The task is to find the share of Sr replaced by Mg for which the Poisson's ratio of SrO (rock salt) equals 0.2687, allowing 0.0008. Runs are done with rigid-ion Morse in LAMMPS. The available settings are 0, 25, 50 and 75 %. No runs are possible between or beyond them.

At 50 % the result is 0.2586.

Result below target, direction not yet known. A further run at 25 % gives 0.2643.

The last two runs, joined by a straight line, meet the target at roughly 6 %. Using 0 %, the nearest available, gives 0.2691.

Inside the tolerance, so search finished. Total: three runs.

The runs, tabulated in the order they were performed:

```
share replaced (%)  Poisson's ratio
50                           0.2586
25                           0.2643
0                            0.2691
```